Search among 13 crystals that contain gallium for a minimum direct gap of 0.524 eV, tolerance 0.100 eV. Method: r2SCAN in VASP, one candidate per run.

Volume per atom for each candidate, known from earlier calculations:

```
candidate      structure  volume per atom (Å³)
LuAlGa2S6             R3                 19.53
Ga2S3               Imm2                 21.87
Sc3GaN4           P2_1/m                 10.98
Al2Ga2SbAs3         Amm2                 24.37
GaAgO2             I-42d                 13.61
GaIn3P4            P-43m                 24.27
YGaN2               R-3m                 11.98
Al3GaOs2              C2                 13.87
GaSb         zinc blende                 28.87
Zn2GaPN4             I-4                 10.61
AlGa2InAs4          Amm2                 24.16
YGaBN3              P3m1                 11.64
GaAl3N4             P3m1                 10.65
```

Earlier results for crystals that contain gallium show that a larger volume per atom mostly goes with a smaller minimum direct gap. This guides the choice.

Run 1 is Ga2S3. The minimum direct gap comes out at 2.088 eV. Too high. We choose GaSb, with a larger volume per atom of 28.87 Å³. It gives 0.385 eV. Too low. We choose Al2Ga2SbAs3, with a smaller volume per atom of 24.37 Å³. It gives 0.477 eV. The target was 0.524 eV. This crystal meets it, so the search stops.